To find the pressure at which the volume per atom of Ga2In3BN6 (P3m1) comes to 12.345 Å³ within 0.030 Å³, we ran PET-OMAD-S calculations in UPET. Only the settings 0, 2.5, 5 and 7.5 GPa were available for the runs.

Starting at 0 GPa, we obtained 12.530 Å³. Because pressure lowers the volume per atom and the last result was too high, the next setting followed directly: 2.5 GPa. Its run gave 12.336 Å³. It lay within the tolerance, and the search stopped there. Exactly 12.345 Å³ would lie at about 2.38 GPa, interpolated between the runs.